## Biaxial strain in the (010) plane required for a given in-plane stress of Sn2H2O (C2/m)

At what biaxial strain in the (010) plane does the in-plane stress of Sn2H2O (C2/m) equal 0.700 GPa to within 0.090 GPa? This is determined by rev-vdW-DF2 calculations in VASP. Runs can be performed at -1.5, -0.75, +0.75 and +1.5 %, and at no other setting.

Starting at −1.5 %, the result is −0.961 GPa.

The current result is too low, and more stretching needs more tensile stress. The search therefore moves to −0.75 %. Result: −0.467 GPa.

A straight line through the two most recent runs puts the target at roughly +1.02 %. The next run uses +0.75 %, the closest possible setting, and yields 0.396 GPa.

Assuming a straight line through the last two results, the target lies near +1.28 %. The run is made at the closest available setting, +1.5 %, and gives 0.747 GPa.

With this result the target of 0.700 GPa is reached within the tolerance, and the search stops.